**Target bulk modulus within crystals of space group P3m1**

Sought among 11 crystals of space group P3m1: a bulk modulus of 125 GPa, within 2 GPa. Candidates are calculated one at a time with PBEsol in SIESTA. The volume per atom of the candidates, from earlier calculations:

```
candidate,volume per atom (Å³)
Zn4TeS3,21.73
AlGa2SbAs2,25.33
MgCdSe2,27.58
MgCd2SeS2,25.45
ZnCd3Te2Se2,29.93
MgMnO2,12.61
Ga2CS,16.10
Zn2TeS,24.04
AlInSbN,21.74
AlGaSbAs,26.12
MgSnPbS3,22.81
```

The search is guided by earlier results for crystals of space group P3m1: where the volume per atom is larger, the bulk modulus is mostly lower. First candidate: Zn2TeS, 62 GPa. Since the target is undershot, the next candidate is MgMnO2, whose volume per atom is smaller at 12.61 Å³, and it returns 124 GPa. Close enough to 125 GPa, so this is the crystal sought.